**Searching films that contain silicon for a given work function**

The task is to pick, from 11 films that contain silicon, a crystal whose work function is 4.81 eV, within 0.05 eV. The work function is computed with LDA in VASP 6.6.1, one candidate after another. For each candidate we already have the mean nearest-neighbour distance from earlier calculations:

```
candidate       crystal structure                     film  mean nearest-neighbour distance (Å)
TaSi(0001)               P6_3/mmc                   19.7 Å                               2.4353
PdPtSi2(010)               Pmn2_1                   16.6 Å                               2.3976
NiSi2(111)               fluorite                    6.2 Å                               2.2938
NiSi(100)                    Pnma                   10.1 Å                               2.2470
CoNiSi4(001)                 C2/m                   12.8 Å                               2.2681
Hf2Ti3Si5(010)                  –  10 Å, Hf at the surface                               2.6057
MoSi2(0001)                P6_222                   13.1 Å                               2.4891
TiSi(010)                       –  10 Å, Ti at the surface                               2.6011
ZrVSi2(100)                Pmn2_1                    7.3 Å                               2.4440
PtSi(010)                    Pnma                    3.6 Å                               2.4186
Co3NiSi2(010)              P2_1/m                    7.3 Å                               2.2563
```

In films that contain silicon, the mean nearest-neighbour distance and work function have tended to move in opposite directions in earlier results: a larger mean nearest-neighbour distance mostly means a smaller work function. That guides the search.

The first candidate is TiSi(010), with a work function of 3.93 eV. That falls short, so the next candidate is PdPtSi2(010), with a smaller mean nearest-neighbour distance of 2.3976 Å. Its result is 5.14 eV. From a straight line through the two most recent results, the target should sit at a mean nearest-neighbour distance of about 2.4531 Å. The best match left is ZrVSi2(100) at 2.4440 Å, giving 4.18 eV. A straight line through the last two results puts the target at a mean nearest-neighbour distance of about 2.4136 Å. Of the remaining candidates, PtSi(010) is closest, at 2.4186 Å, and it gives 5.18 eV. Fitting a straight line to the last two results suggests a mean nearest-neighbour distance of about 2.4280 Å. Among the remaining candidates, TaSi(0001) (2.4353 Å) is nearest, and it gives 4.84 eV. That is within tolerance, so this crystal is the answer to the search.